Which of these 10 films that contain arsenic has an electron affinity of 3.60 eV, give or take 0.05 eV? One candidate at a time, r2SCAN calculations in VASP answer that.

Here is the band gap for each candidate, taken from earlier calculations:

```
candidate         crystal structure   film  band gap (eV)
Ga2InAs3(010)                  Imm2  6.2 Å            0.4
Ga2AsN(11-20)                  P3m1  3.6 Å            2.4
ZnAlAsSe(11-20)                 R3m  8.0 Å            2.2
AlGaAsP(010)                     Cm  5.9 Å            0.7
BAs(110)                zinc blende  8.4 Å            0.7
TiRhAs(110)            half-Heusler  4.1 Å            0.4
In3Sb2As(100)                 I-4m2  4.5 Å            1.1
Al3InBAs5(11-20)                R3m  3.9 Å            1.8
Al2GaAs2P(010)                 Imm2  5.9 Å            0.8
AlGaSbAs(11-20)                P3m1  4.2 Å            1.9
```

Going by earlier results for films that contain arsenic, those with a larger band gap mostly have a smaller electron affinity. This guides which one to try.

I began with Al3InBAs5(11-20) and got an electron affinity of 3.73 eV. To bring the value down, AlGaSbAs(11-20) is next, as its band gap is larger (1.9 eV). The result is 3.70 eV. That is too high, so a crystal with a larger band gap comes next: ZnAlAsSe(11-20), whose band gap is 2.2 eV. It gives 3.61 eV. It falls within the tolerance, so the crystal has been found.